Among 12 crystals of space group P4/mmm that contain lanthanum, we seek one whose density of states near the Fermi level is 1.578 states/eV per atom, to within 0.030 states/eV per atom. Each candidate is calculated in turn with PBE, using VASP. The table below lists the mean nearest-neighbour distance of the candidates, as obtained in earlier calculations.

```
candidate  mean nearest-neighbour distance (Å)
KLaRu2S6                                2.5133
LaPb2BiO6                               2.3614
LaYNi2Se6                               2.5592
LaTiAl2O6                               1.9913
KLaRu2O6                                2.1179
LaPd2Sn                                 3.0547
La2AlCoO6                               2.0581
KLaCr2O6                                2.0615
Li3La                                   3.1646
La2CrFeO6                               2.0906
KLaRu2Se6                               2.6530
LaYNi2O6                                2.0414
```

Since earlier results for crystals of space group P4/mmm that contain lanthanum show that a larger mean nearest-neighbour distance mostly accompanies a higher density of states near the Fermi level, we let the mean nearest-neighbour distance guide the choice.

The search starts at KLaRu2S6, whose calculated density of states near the Fermi level is 0.803 states/eV per atom. Too low a value calls for a larger mean nearest-neighbour distance. The next candidate is LaPd2Sn, at 3.0547 Å, and it yields 0.535 states/eV per atom. For LaPd2Sn, the value moved away from the target rather than toward it. The mean nearest-neighbour distance is therefore not the only factor, and the search goes on. As the result is too low, we proceed to Li3La, whose mean nearest-neighbour distance of 3.1646 Å is larger. The calculation gives 1.596 states/eV per atom. The result matches the target of 1.578 states/eV per atom within the tolerance, so this is the crystal we were looking for.